This entry documents a search for the strain along [001] under uniaxial stress at which Al5AsP4 (I-4) attains a minimum direct gap of 1.68 eV (tolerance 0.01 eV), using PBEsol in GPAW. Calculations are available only at the following settings: -2.4, -1.2, 0, +1.2 and +2.4 %.

The search begins at +1.2 %, where the result is 1.75 eV. The value is too high, and a single point does not indicate the direction of change. A second run at -1.2 % gives 1.89 eV. A straight line through the last two runs reaches the target at about +2.4 %. The nearest available setting is +2.4 %, which gives 1.68 eV. The search therefore ends, having required three runs in total.